Screening crystals of two elements by their net spin moment per atom

The target is a net spin moment per atom of 1.69 μB, with a tolerance of 0.05 μB. There are 10 crystals of two elements to choose from. We calculate them one at a time, with PBEsol in FLEUR. The crystal structures were relaxed before these calculations. This was done with another method, LDA.

The next table shows one known value per candidate. It is the density of states near the Fermi level, taken from earlier calculations.

| candidate | DOS within 0.2 eV of the Fermi level (states/eV per atom) |
|---|---|
| CoPd (R-3m) | 1.047 |
| FePd (CsCl type) | 1.424 |
| CoAg (WC type) | 1.153 |
| FePt (CsCl type) | 1.362 |
| GdSc (CsCl type) | 1.394 |
| TmHg (CsCl type) | 4.182 |
| FeO (zinc blende) | 0.960 |
| TmCd (CsCl type) | 4.133 |
| TmZn (CsCl type) | 3.757 |
| Fe4As (Pm-3m) | 1.139 |

Earlier results for crystals of two elements show a trend. Those with a higher density of states near the Fermi level mostly have a smaller net spin moment per atom. We use this to guide our choice.

The search starts at GdSc. There the net spin moment per atom is 3.58 μB. The target is lower than this. We move to a crystal with a higher density of states near the Fermi level. That is TmHg, at 4.182 states/eV per atom. The result is 0.63 μB. The target is higher than this. We move to a crystal with a lower density of states near the Fermi level. That is TmZn, at 3.757 states/eV per atom. The result is 0.63 μB. The value lies below the target. The next candidate should have a lower density of states near the Fermi level. FePd has 1.424 states/eV per atom, and it gives 1.68 μB. That is a match. The crystal meets the target of 1.69 μB, and the search ends after four runs.